We want to find which of 12 crystals of space group C222 that contain oxygen has a lattice parameter b of 10.50 Å, within 0.05 Å. We calculate the lattice parameter b for one candidate at a time with SevenNet-l3i5 in SevenNet 0.13.0.

The table below lists the known mean atomic mass of each candidate.

```
candidate	mean atomic mass (u)
Ti2GeO6	29.37
Hf2GeO6	58.40
Ti3NbO8	30.37
Hf3NbO8	63.03
ZrTiGe2O8	34.36
HfSi2GeO8	36.27
Si2GeO6	24.98
HfV2O6	41.82
Hf3TiO8	59.28
HfTi2O6	41.14
ZrHfGe2O8	45.25
Zr2HfTiO8	44.73
```

The choice follows a trend from earlier results. In crystals of space group C222 that contain oxygen, the lattice parameter b is mostly larger when the mean atomic mass is higher. For the first candidate, ZrTiGe2O8, we obtain 10.04 Å. With the result below the target, we turn to a higher mean atomic mass. The candidate ZrHfGe2O8 has a mean atomic mass of 45.25 u and gives 10.25 Å. The last two results suggest, by a straight line, a mean atomic mass of about 58.21 u for the target. Among the candidates left, Hf2GeO6 (58.40 u) is nearest, and its result is 10.15 Å. Against the rule of thumb, Hf2GeO6 takes us further from the target. The mean atomic mass alone does not decide the outcome, and we go on. To raise the result, we look for a crystal with a higher mean atomic mass. Hf3NbO8, at 63.03 u, gives 10.50 Å. That is close enough to 10.50 Å, and the search ends with this crystal.